### Screening films with (001) faces for a crystal with a given surface energy

This section identifies a crystal among 8 films with (001) faces whose surface energy equals 0.6 J/m² within 0.1 J/m². Each candidate is calculated in turn with PET-OMat-S in UPET. Earlier calculations provide the mean nearest-neighbour distance of each candidate, listed in the following table.

| candidate | crystal structure | film | mean nearest-neighbour distance (Å) |
|---|---|---|---|
| FeCo(001) | Imma | 15.9 Å | 2.43 |
| Hf2TiC3(001) | Immm | 14.3 Å | 2.20 |
| ZrHfN2(001) | Pmmn | 16.5 Å | 2.26 |
| PtSi(001) | Pnma | 12.0 Å | 2.43 |
| Y(001) | fcc | 14.9 Å | 3.52 |
| FeSb2(001) | Pnnm | 7.8 Å | 2.51 |
| Hf2NbN3(001) | Immm | 14.2 Å | 2.19 |
| NiAuSn(001) | I4/mmm | 18.8 Å | 2.69 |

The choice of candidates follows a trend seen in earlier results for films with (001) faces. In these, a larger mean nearest-neighbour distance usually comes with a lower surface energy. We start with ZrHfN2(001) and obtain a surface energy of 1.5 J/m². The value exceeds the target. We therefore choose NiAuSn(001), whose mean nearest-neighbour distance is larger at 2.69 Å, and obtain 0.6 J/m². This makes it the crystal sought, and the search stops here.